This brief looks for the pressure at which SiGe3O8 (Immm) has a minimum direct gap of 2.22 eV, to within 0.01 eV. The calculations use LDA and are run with GPAW 26.7.0. All geometries had been relaxed with PBEsol prior to the calculations reported here. For reference, the available settings are 0, 1.5, 3, 4.5 and 6 GPa, and no others.

The first run, at 0 GPa, gives 2.00 eV.

Since the first run already used the outermost setting and fell short, only one side of the range is left to try. With 3 GPa, the value comes out at 2.15 eV.

A straight line through the last two runs reaches the target at about 4.4 GPa. The nearest available setting is 4.5 GPa, which gives 2.22 eV.

With this, the target of 2.22 eV is reached within the tolerance, and no further runs are needed.